At which biaxial strain in the (010) plane does the minimum optical phonon frequency of Si4Ge3Sn (Pmm2) come to 50.8 cm⁻¹, within 0.6 cm⁻¹? Calculations with GFN1-xTB in tblite answer this. Results are available for 0, +1.5, +3 and +4.5 %, and nowhere in between.

A first calculation at 0 % yields 41.2 cm⁻¹. Starting from an end of the range produced a value that was too low, so all remaining candidates lie on one side. Next in line is +1.5 %, with a result of 46.2 cm⁻¹.

A linear estimate from the previous two runs gives about +2.9 %. Next comes +3 %, the nearest available setting, with 50.5 cm⁻¹. With the target of 50.8 cm⁻¹ met within the tolerance, the search ends.